# Finding the biaxial strain in the (111) plane at which YN (rock salt) reaches a target band gap

At what biaxial strain in the (111) plane is the band gap of YN (rock salt) equal to 0.74 eV, within 0.01 eV? We answer with G0W0@r2SCAN runs in VASP 6.6.1. All crystal structures had first been relaxed with HSE06. We may compute the crystal at -1.5, -1, -0.5 and 0 % and at no other setting.

A first run at 0 % yields 0.81 eV.
Too high already at the end setting: this leaves only the settings on one side. Trying -0.5 % next gives 0.78 eV.
A linear estimate gives about -1.17 %. The nearest setting that can be run is -1 %. It gives 0.75 eV.
The result meets the target 0.74 eV within the tolerance, so no further run is needed.